For ZrSn2S6 (single layer), we search for the share of S replaced by Se that gives a mean nearest-neighbour distance of 2.70 Å, with a tolerance of 0.01 Å. The calculations use r2SCAN in VASP. The settings we are able to run are 0, 16.7, 50, 83.3 and 100 %, and no others.

Our starting point is 50 %, with a result of 2.62 Å. The value is below the target, but from a single run we cannot tell the direction. A second run at 16.7 % gives 2.58 Å. The last step went the wrong way, so we try 100 %, on the other side. That gives 2.70 Å. That is close enough to 2.70 Å, and the search ends after three runs.

To keep track of what was done, the runs are summarised here in the order they were made.

| share replaced (%) | mean nearest-neighbour distance (Å) |
|---|---|
| 50 | 2.62 |
| 16.7 | 2.58 |
| 100 | 2.70 |